Which biaxial strain in the (100) plane gives Na3Li3I2Cl4 (P2/m) the volume per atom I want

The question here is which biaxial strain in the (100) plane gives Na3Li3I2Cl4 (P2/m) a volume per atom of 21.752 Å³, within 0.080 Å³. I calculated it with PBEsol in GPAW 26.7.0. Runs are possible at -3, -1.5, 0, +1.5 and +3 % and at no other settings.

The first run, at 0 %, gives 22.368 Å³. The result so far is too high. Since stretching a crystal usually gives it more volume, I moved to -3 %, which gives 21.515 Å³. By a straight line through the two latest results the target lies at about -2.2 %. At -1.5 %, the closest available, I get 21.934 Å³. The search ends without a match. The target of 21.752 Å³ lies between the results for -3 % and -1.5 %, which are neighbouring settings, but neither is within the tolerance. The closest is -1.5 %, with 21.934 Å³. A straight line between the two results reaches the target at about -2.2 %.